### The biaxial strain in the (010) plane at which In7As2P3N2 (Cm) reaches the wanted mean nearest-neighbour distance

You wanted to know what biaxial strain in the (010) plane brings the mean nearest-neighbour distance of In7As2P3N2 (Cm) to 2.423 Å, give or take 0.001 Å. I ran GFN1-xTB calculations in tblite 0.8.0 to find out. I should mention that I'm limited to -1.5, -1, -0.5 and 0 %, and runs at any other setting aren't possible.

I started at 0 %, which gave 2.428 Å.

Because stretching a crystal usually moves its atoms apart, a value that is too high tells you which side of the range to search. I therefore went to -0.5 % and got 2.423 Å.

That falls within the tolerance, so no further runs were needed.